### Finding the strain along [0001] under uniaxial stress that gives TaNb2C3 (P-3m1) a chosen density

Target: a density of 9.89 g/cm³ for TaNb2C3 (P-3m1), within 0.01 g/cm³. The setting to vary is the strain along [0001] under uniaxial stress. All runs use PET-MAD-S 1.6 in UPET 0.3.1. Only 0, +1.2, +2.4 and +3.6 % can be used. Other settings are not available for runs.

The search starts at +2.4 %. The result is 9.82 g/cm³. So far the result is too low. Since stretching a crystal usually lowers its density, the search moves to 0 %. That run gives 9.89 g/cm³. This lies within the tolerance. The search took two runs.